Finding the strain along [100] under uniaxial stress that gives Al3As2P (I-4m2) a chosen minimum direct gap

For Al3As2P (I-4m2), the minimum direct gap should reach 1.87 eV, within 0.01 eV. The strain along [100] under uniaxial stress needed is found with PBE in GPAW 26.7.0. Calculations are available only at -2.25, -1.5, -0.75 and 0 %.

A first run at -0.75 % yields 1.84 eV.

This is too low, and one run does not show which way to go, so a second run follows at 0 %. It gives 1.87 eV. That lies close enough to the target of 1.87 eV, and the search stops here.